Crystals of three elements with a desired mean nearest-neighbour distance

Which of 10 crystals of three elements has a mean nearest-neighbour distance of 2.58 Å, within 0.03 Å? We calculate the mean nearest-neighbour distance one candidate at a time with r2SCAN+D3(BJ) in VASP. The mean atomic mass, already known, is listed for each candidate:

\begin{tabular}{lr}
\hline
candidate & mean atomic mass (u) \\
\hline
AlB2As3 (P-3m1) & 45.56 \\
Mg2SbTe2 (P6\_3/mmc) & 85.11 \\
TaSnS4 (P3m1) & 71.32 \\
WTeS (P-6m2) & 114.50 \\
AgBiSe2 (R3m) & 118.70 \\
GeSnSe4 (P-3m1) & 84.54 \\
Ga4In2Se9 (C2/m) & 81.28 \\
Hf2TiTe6 (P-3m1) & 130.05 \\
Al3InN4 (Pm-3m) & 31.47 \\
Al2GeTe4 (R-3m) & 91.00 \\
\hline
\end{tabular}

Guided by earlier results, in which crystals of three elements with a higher mean atomic mass mostly show a larger mean nearest-neighbour distance, the search proceeds accordingly. The calculation begins with Al3InN4 and yields 2.12 Å. The value is too low. GeSnSe4, with a higher mean atomic mass (84.54 u), gives 2.64 Å. Joining the last two results by a straight line gives a mean atomic mass of about 78.42 u for the target. Ga4In2Se9, with 81.28 u, is nearest and gives 2.56 Å. This is the crystal sought, found after three runs.